Task: find which of 13 films with (100) faces has an ionisation energy of 4.29 eV, within 0.20 eV. Ionisation energy is calculated one candidate at a time with PBEsol in CP2K 2026.2. Crystal structures were relaxed beforehand with PBE. The candidates and their band gaps, from earlier calculations:

<table>
<tr><th>candidate</th><th>crystal structure</th><th>film</th><th>band gap (eV)</th></tr>
<tr><td>Na2PdAs2(100)</td><td>Cmcm</td><td>6.0 Å</td><td>0.2</td></tr>
<tr><td>InBiO3(100)</td><td>Pnma</td><td>12.2 Å</td><td>1.8</td></tr>
<tr><td>Mg2ClF3(100)</td><td>–</td><td>9 Å, Cl at the surface</td><td>3.2</td></tr>
<tr><td>SiO2(100)</td><td>P2_1</td><td>4.4 Å</td><td>5.3</td></tr>
<tr><td>Na3PSe4(100)</td><td>P-42_1c</td><td>11.1 Å</td><td>1.4</td></tr>
<tr><td>MgF2(100)</td><td>–</td><td>9 Å, F at the surface</td><td>6.3</td></tr>
<tr><td>PbSbClO2(100)</td><td>Cmcm</td><td>8.5 Å</td><td>1.3</td></tr>
<tr><td>BaSrZrHfO6(100)</td><td>I-4</td><td>11.7 Å</td><td>3.6</td></tr>
<tr><td>ScAlO3(100)</td><td>C2/m</td><td>10.6 Å</td><td>2.8</td></tr>
<tr><td>NaBiSeS(100)</td><td>Pmn2_1</td><td>4.2 Å</td><td>1.3</td></tr>
<tr><td>Mg5ZnO6(100)</td><td>C2/m</td><td>12.8 Å</td><td>3.0</td></tr>
<tr><td>AlGa2Sb2As(100)</td><td>Imm2</td><td>8.6 Å</td><td>0.4</td></tr>
<tr><td>Al2O3(100)</td><td>C2/m</td><td>17.4 Å</td><td>4.1</td></tr>
</table>

For films with (100) faces, earlier results link a larger band gap to a higher ionisation energy in most cases. This trend guides which candidate comes next.

The search starts with MgF2(100): ionisation energy is 9.47 eV.

The result is above target. Next is NaBiSeS(100), with a smaller band gap of 1.3 eV, giving 4.37 eV.

The target is met within the tolerance, and this crystal ends the search.